Calculations with MACE-MPA-0 in MACE were used to determine at which strain along [010] under uniaxial stress the transverse strain of SiGe5SnC5 (Pm) comes to 0.21 %, within 0.03 %. Runs are available at -1, -0.5, +0.5 and +1 % and at no other settings, which means the setting in question can only be one of these.

A first calculation at +1 % yields -0.28 %. It is known that a crystal that is stretched in one direction usually shrinks across it. With the current value too low, this pointed the search toward +0.5 %, and the run there gave -0.14 %.

The last step went in the right direction but not far enough, so the next run goes further, to -0.5 %, and gives 0.14 %. The result moved toward the target without reaching it, so the search goes on to -1 %, where the value is 0.29 %. Here the search stops short of success: the target 0.21 % lies between the results for -1 % and -0.5 %, with no setting in between, and neither result is within the tolerance. The closer one is -0.5 %, at 0.14 %, and linear interpolation suggests about -0.73 %.